Search over pressure for the wanted density of AlN (zinc blende)

We want the pressure at which the density of AlN (zinc blende) comes to 3.31 g/cm³, give or take 0.01 g/cm³, and we are finding it with LDA in the unnamed code. The available settings are -2, -1, 0, 0.9, 2.1, 9, 15, 22.5 and 30 GPa, and nothing in between can be run.

At 0 GPa, the starting point, the result is 3.33 g/cm³.

So far the result is too high. Since pressure raises the density, we moved to −1 GPa next, and that gave 3.31 g/cm³.

This is close enough to the target of 3.31 g/cm³, and we stop after two runs.